This search looked for a crystal among 11 crystals that contain silicon whose transverse speed of sound was 2.362 km/s to within 0.060 km/s. Each candidate was calculated separately with SevenNet-0 in SevenNet. Each candidate is listed below with its mean atomic mass, which was known before the search.

\begin{tabular}{lr}
\hline
candidate & mean atomic mass (u) \\
\hline
TaNbSiC (R3m) & 78.5 \\
V6SiSn (Pm-3) & 56.6 \\
BaAuSi2Ge (I4mm) & 92.6 \\
ZrTaSi2Ge2 (C2) & 78.9 \\
CoPtSiGe (Pmn2\_1) & 88.7 \\
YTaSi2O8 (I-4m2) & 37.8 \\
Zr3Co3SiGe2 (P-6) & 69.3 \\
Ba2SiN2Cl2 (C2/m) & 57.4 \\
CdSiCS (P3m1) & 46.1 \\
W2Si3Ge (Amm2) & 87.4 \\
In2SiGeO7 (Cm) & 40.2 \\
\hline
\end{tabular}

Among crystals that contain silicon, a higher mean atomic mass had mostly gone with a lower transverse speed of sound in earlier results, and the choice was guided by this.

1. The first calculation, for CoPtSiGe, gave 1.787 km/s.
2. The value was too low. The search moved to a lower mean atomic mass with Zr3Co3SiGe2 (69.3 u), which gave 2.585 km/s.
3. A straight line through the last two results put the target at a mean atomic mass of about 74.7 u. Of the remaining candidates, TaNbSiC came nearest, with 78.5 u, and it gave 2.652 km/s.
4. TaNbSiC went against the expected trend, moving the result away from the target. Since mean atomic mass did not account for this alone, the search continued. Being too high, the value called for a crystal with a higher mean atomic mass. W2Si3Ge, at 87.4 u, was chosen and gave 2.362 km/s.

This crystal was within the tolerance of the target, and the search ended after four runs.